The target is a density of 3.31 g/cm³ for Sc2Si2O7 (C2/m), with a tolerance of 0.01 g/cm³. The biaxial strain in the (001) plane is varied, and each setting is calculated with rigid-ion Morse in LAMMPS. Only the values -2, -1, 0, +1 and +2 % can be sampled in the calculations.

The first run, at +2 %, gives 3.27 g/cm³. The value so far is too low. We know that stretching a crystal usually lowers its density. The next run therefore used 0 %. It gave 3.34 g/cm³.

From a straight line through the last two points, the target lies at about +0.9 %. The run at +1 % gives 3.31 g/cm³. This is within the tolerance of the target. The search ends here.